### In-plane stress of TaMoTe4 (P-6m2) as a function of biaxial strain in the (0001) plane

At which biaxial strain in the (0001) plane does the in-plane stress of TaMoTe4 (P-6m2) come to −3.452 GPa, within 0.300 GPa? Calculations with rev-vdW-DF2 in VASP 6.6.1 are used to answer this. Only the following settings can be computed: -2.4, -1.2, +1.2 and +2.4 %.

The first run, at +1.2 %, gives 1.599 GPa. The value so far is too high. Since more stretching needs more tensile stress, the next setting is −2.4 %, which gives −3.637 GPa. The result lies close enough to the target of −3.452 GPa, so no further run is needed.